## A screen of crystals of space group Pm-3m that contain oxygen for a chosen shear modulus

Which of 12 crystals of space group Pm-3m that contain oxygen has a shear modulus of 76.9 GPa, within 3.0 GPa? We calculate the shear modulus one candidate at a time with PBEsol in GPAW. Earlier calculations give the mean nearest-neighbour distance of each candidate, listed below.

| candidate | mean nearest-neighbour distance (Å) |
|---|---|
| Ca3GeO | 2.53 |
| Ca3SnO | 2.59 |
| Ba3GeO | 2.89 |
| Mg4SeO3 | 2.33 |
| K3AuO | 2.81 |
| Ba4Se3O | 3.20 |
| Sr3PbO | 2.77 |
| Ca3ZnO4 | 2.33 |
| Ba3PbO | 2.94 |
| Sr3SnO | 2.76 |
| Mg3ZnO4 | 2.12 |
| Mg3CuO4 | 2.10 |

Earlier results for crystals of space group Pm-3m that contain oxygen show that those with a larger mean nearest-neighbour distance mostly have a lower shear modulus. We use this to guide the choice.

We start with Ba3GeO, whose shear modulus comes out as 27.5 GPa. Since the result is below the target, we pick a crystal with a smaller mean nearest-neighbour distance, namely Mg4SeO3 (2.33 Å). It gives 78.2 GPa. That meets the target of 76.9 GPa, and this crystal is the one we were after.